Search over 10 single layers for an in-plane Young's modulus of 52.3 N/m, within 5.0 N/m. One PBE+D3 calculation per candidate, run in CP2K. Each candidate's mean nearest-neighbour distance is already known from earlier calculations, as listed below.

```
candidate,mean nearest-neighbour distance (Å)
CdCl2,2.67
CdBr2,2.81
Al3BN4,1.62
In2SeS,2.61
GaInTe2,2.67
Al2SeS,2.39
AlN,1.80
BN,1.45
AlBN2,1.54
CdI2,3.03
```

Earlier results for single layers show that those with a larger mean nearest-neighbour distance mostly have a lower in-plane Young's modulus. This guides the choice of the next candidate.

First candidate: CdI2, in-plane Young's modulus 26.1 N/m. The result is too low. Moving to a smaller mean nearest-neighbour distance, CdCl2 at 2.67 Å gives 27.6 N/m. Too low. Al2SeS, whose mean nearest-neighbour distance is 2.39 Å, is smaller in mean nearest-neighbour distance and gives 76.6 N/m. A straight line through the last two results puts the target at a mean nearest-neighbour distance of about 2.53 Å. Nearest remaining: In2SeS (2.61 Å), which gives 50.8 N/m. This crystal is the one that was looked for, and the search ends.